Which of 12 crystals of four elements has a minimum direct gap of 1.6 eV, within 0.1 eV? The minimum direct gap is calculated for one candidate at a time, with HISS in the unnamed plane-wave code. Before these calculations, the structures were relaxed with r2SCAN.

The candidates and their known mean atomic mass are listed here.

```
candidate    structure  mean atomic mass (u)
Al2GaInSb4        P3m1                    91
Cu2HgSnSe4       I-42m                    95
Ga3InAs2P2        P3m1                    67
Al2In2AsP3        Amm2                    56
Ga4BSb2As3         R3m                    76
Al3GaInP5          R3m                    42
AlGa3Sb2As2       Cmm2                    79
Al3GaInAs5         R3m                    64
Al2In2SbP3        Amm2                    62
LiGaSiSe4          I-4                    60
Sc2AlIn2N5        C2/m                    42
MgZrTiO5        Cmc2_1                    30
```

The rule for crystals of four elements is simple. A higher mean atomic mass mostly comes with a smaller minimum direct gap. So mean atomic mass guides the search. The calculation for Al2In2AsP3 comes first. It gives a minimum direct gap of 2.6 eV. The value is too high. A higher mean atomic mass should help, so we try Ga3InAs2P2 (67 u). It gives 1.2 eV. The last two results give a straight line. The target lies at a mean atomic mass of about 64 u. Of the candidates left, Al3GaInAs5 is closest (64 u). It gives 1.6 eV. So this is the crystal we wanted. It meets 1.6 eV.